How the biaxial strain in the (001) plane can bring KTiCuN2 (P-4m2) to a wanted maximum zone-centre phonon frequency without LO shift

Using SIESTA 5.4.2 with LDA, runs at several settings were made to find the biaxial strain in the (001) plane at which the maximum zone-centre phonon frequency without LO shift of KTiCuN2 (P-4m2) is 566.0 cm⁻¹, within 0.9 cm⁻¹. Only the settings -0.5, 0, +0.5 and +1 % were available for the runs.

The first run, at 0 %, gives 559.8 cm⁻¹. As the value so far is too low and one run gives no direction, a second calculation at +1 % was carried out, with the result 548.4 cm⁻¹. Drawing a straight line through the last two results, the target would be reached at about −0.54 %. The closest setting available is −0.5 %, and it gives 566.2 cm⁻¹. This meets the target of 566.0 cm⁻¹ within the tolerance, which brought the search to an end.